This section determines the pressure at which Cs2TlAuI6 (P4/mmm) attains a density of 6.53 g/cm³, within 0.10 g/cm³, using r2SCAN calculations carried out in VASP 6.6.1. Calculations are available at 0, 2, 4 and 8 GPa and at no other settings.

The search opens with a run at 2 GPa, which gives 5.92 g/cm³. It is known that pressure raises the density. Given a value that is too low, the search turns to 8 GPa, where the result is 6.81 g/cm³. Bracketed by the runs at 2 GPa and 8 GPa, the target is to be sought between these settings. A run at 4 GPa gives 6.27 g/cm³. Between 4 GPa and 8 GPa, two adjacent settings, the target of 6.53 g/cm³ is passed, but both results miss it by more than the tolerance. Of these, 4 GPa comes nearest, at 6.27 g/cm³. Linear interpolation places the target at about 5.9 GPa.